## A target minimum direct gap among crystals that contain oxygen

The search covers 9 crystals that contain oxygen and seeks a minimum direct gap of 1.499 eV, within 0.060 eV. Each step is one PBE+D3(BJ) calculation in SIESTA 5.4.2. Earlier calculations give the volume per atom of each candidate:

\begin{tabular}{lrr}
\hline
candidate & structure & volume per atom (Å³) \\
\hline
Zn4S3O & P3m1 & 17.839 \\
RbAgO & I4/mmm & 24.328 \\
In2Si2O7 & C2/m & 12.318 \\
GaInO3 & R-3 & 11.604 \\
GaInO3 & Cm & 12.380 \\
MgZnO2 & R-3m & 9.666 \\
ZnO & rock salt & 9.900 \\
ZnSnO2 & Imma & 16.694 \\
AlIn3O6 & R3 & 11.932 \\
\hline
\end{tabular}

For crystals that contain oxygen, a larger volume per atom has mostly gone with a smaller minimum direct gap in earlier results, and the choice follows this.

The search starts with In2Si2O7, which gives 2.578 eV. The value exceeds the target, so the choice moves to a larger volume per atom. Zn4S3O (17.839 Å³) gives 0.950 eV. A straight line through the last two results puts the target at a volume per atom of about 15.977 Å³. Of those left, ZnSnO2 (16.694 Å³) is nearest and gives 1.513 eV. That is the crystal we were looking for, found after three runs.